Using PET-OMat-S in UPET, we search for the pressure that gives ZrHfO4 (P-4m2) a density of 8.20 g/cm³, within 0.01 g/cm³. Only the settings 0, 2, 4 and 6 GPa were available for the calculations.

The first run, at 6 GPa, gives 8.37 g/cm³. The value so far is too high. Since pressure raises the density, the next setting should lie on the side that corrects this, so we try 4 GPa, which gives 8.29 g/cm³.

A linear estimate from the last two runs puts the target near 1.8 GPa, so we run at 2 GPa, the closest setting available, and get 8.20 g/cm³. With this result inside the tolerance, we can stop the search.